### Tuning the volume per atom of Si3Ge5Sn2 (I-4m2) by biaxial strain in the (001) plane

The target is a volume per atom of 23.55 Å³ for Si3Ge5Sn2 (I-4m2), within 0.07 Å³. We calculate with PBEsol in VASP 6.6.1 to locate the biaxial strain in the (001) plane that gives it. Runs are available at -2.4, -1.2, 0, +1.2 and +2.4 % and at no other setting.

Our first run uses +1.2 % and returns 24.23 Å³.

With the value too high, the study turns to the side that the physics favours, because stretching a crystal usually gives it more volume. It runs 0 % and obtains 23.90 Å³.

Drawing a straight line through the last two results places the target near -1.3 %. We take -1.2 %, the nearest setting we can use, and obtain 23.56 Å³.

The value is close enough to the target, so the search concludes after three runs.